This section shows how the pressure needed for a mean nearest-neighbour distance of 2.3496 Å in BaSnSO2 (P4/mmm) can be found by calculation. We accept a deviation of 0.0020 Å and use LDA in SIESTA. The calculations can be carried out only at the following settings: 0, 1.5, 3 and 6 GPa.

We begin at 3 GPa and obtain 2.3358 Å. Our result is too low, and we use what is known to decide the next step. As pressure usually brings the atoms closer together, the appropriate setting is 1.5 GPa. With it we obtain 2.3455 Å. The direction was correct, but the target has not yet been reached. Continuing to 0 GPa, we obtain 2.3555 Å. This search finds no suitable setting. The target of 2.3496 Å lies between the results of the neighbouring settings 0 GPa and 1.5 GPa, and both are outside the tolerance. The result of 1.5 GPa, 2.3455 Å, is the closer one. If we draw a straight line between the two results, it reaches the target at about 0.9 GPa.